On the pressure required for a prescribed density of SnSiO4 (C2)

The question addressed here is at which pressure the density of SnSiO4 (C2) reaches 3.80 g/cm³, within 0.04 g/cm³. It is answered by SevenNet-l3i5 calculations in SevenNet. The set of settings at which runs are possible is limited to 0, 1.5, 3 and 4.5 GPa.

The search begins at 0 GPa, where the value is 3.03 g/cm³. The current value is too low. It is known that pressure raises the density. The search therefore moves to 3 GPa, which yields 3.61 g/cm³. A straight line through the last two runs reaches the target at about 4.0 GPa. The nearest available setting, 4.5 GPa, gives 3.81 g/cm³. Since this is within the tolerance, the search terminates here, having required three runs.